Calculations with r2SCAN, run in the unnamed code, were set up to find the share of Se replaced by S at which the band gap of GaCuSe2 (I-42d) reached 1.060 eV, give or take 0.030 eV. Only a fixed set of settings was available for the simulations: 0, 25, 50, 75 and 100 %.

The first run, at 0 %, gave 0.566 eV. The first run had used the setting at one end of the range, and its value came out too low. That left only settings on one side, so the next run used 50 %, which gave 0.903 eV. Fitting a straight line to the last two runs gave an estimate of about 73 %. The closest available setting was 75 %, and it yielded 1.071 eV. This result fell within the tolerance, so no further runs were needed. In all, the search took three runs.